The task is to find the share of O replaced by Te at which Li2O (antifluorite) has a density of 3.39 g/cm³, within 0.02 g/cm³. I use PBE calculations in GPAW for it. I can run the calculations at 0, 25, 75 and 100 % and at no other settings.

The first result, at 75 %, is 3.33 g/cm³.

The value lies below the target. To find the direction, I add a run at 25 %, which gives 2.66 g/cm³.

The value gets worse, so the direction is wrong. At 100 %, on the other side, I get 3.38 g/cm³.

This meets the target 3.39 g/cm³ within the tolerance, so no further runs are needed.